Here is how I looked for the biaxial strain in the (001) plane that brings the volume per atom of GaInAs2 (P-4m2) to 26.85 Å³, within 0.04 Å³. All runs used PBE in VASP 6.6.1. The setup allows runs at -1.5, -0.75, 0, +0.75 and +1.5 %, but not at any other setting.

I started at 0 %, which gave 26.63 Å³. With the current value too low, and given that stretching a crystal usually gives it more volume, the sensible next step was +1.5 %. It produced 27.04 Å³. Going by a straight line through the last two points, about +0.80 % should hit the target. The nearest setting, +0.75 %, gave 26.84 Å³. Since that falls inside the tolerance, no further runs were needed. In total it took three runs.